**Looking for a target minimum direct gap among crystals of two elements**

So we have 9 crystals of two elements to pick from. Target minimum direct gap: 1.34 eV, tolerance 0.10 eV. Calculations are PBE+D2 in Quantum ESPRESSO, one crystal at a time.

Each candidate has a known mean nearest-neighbour distance from earlier calculations. They are listed below.

| candidate | mean nearest-neighbour distance (Å) |
|---|---|
| CuI (zinc blende) | 2.575 |
| Mg3Sb2 (P-3m1) | 2.883 |
| MoSe2 (P6_3/mmc) | 2.537 |
| GeO2 (Fd-3m) | 1.731 |
| MoTe2 (P6_3/mmc) | 2.734 |
| SrH2 (fluorite) | 2.515 |
| MgO (rock salt) | 2.101 |
| MoS2 (P6_3/mmc) | 2.412 |
| AlN (rock salt) | 2.024 |

For crystals of two elements, a larger mean nearest-neighbour distance mostly goes with a smaller minimum direct gap. That is what earlier results show. So it guides our choice.

For MoS2, the minimum direct gap is 1.59 eV. That's our starting point.

The value is too high, so we move to a larger mean nearest-neighbour distance. We take MoSe2 (2.537 Å) and get 1.38 eV.

That matches 1.34 eV. This is the one. It took two runs.